Selecting from crystals of space group R3m a crystal with a required mean nearest-neighbour distance

The target is a mean nearest-neighbour distance of 2.715 Å, within 0.020 Å, among 9 crystals of space group R3m. Calculations with LDA in CP2K were done for one candidate at a time. The following table lists the known mean atomic mass of each candidate.

\begin{tabular}{lr}
\hline
candidate & mean atomic mass (u) \\
\hline
Ga3In2As5 & 81.34 \\
Ga3In2P5 & 59.37 \\
Mn2SbBr & 77.89 \\
GePb5C4 & 115.67 \\
Ga3In2Sb5 & 104.76 \\
GeSnSb2Te5 & 119.21 \\
AlInAsP & 61.92 \\
Cd4Te3Se & 113.93 \\
MgZn3S4 & 43.59 \\
\hline
\end{tabular}

Among crystals of space group R3m, previous results show that the mean nearest-neighbour distance is mostly larger where the mean atomic mass is higher, so the choice was guided by the mean atomic mass. For the first candidate, MgZn3S4, the mean nearest-neighbour distance is 2.311 Å. Since the result is too low, I moved to Ga3In2As5, whose mean atomic mass is higher at 81.34 u, and this gives 2.479 Å. The value is below the target, so the next candidate has a higher mean atomic mass. This is Cd4Te3Se (113.93 u), which gives 2.724 Å. This is within the tolerance, so this crystal is the one that was being looked for.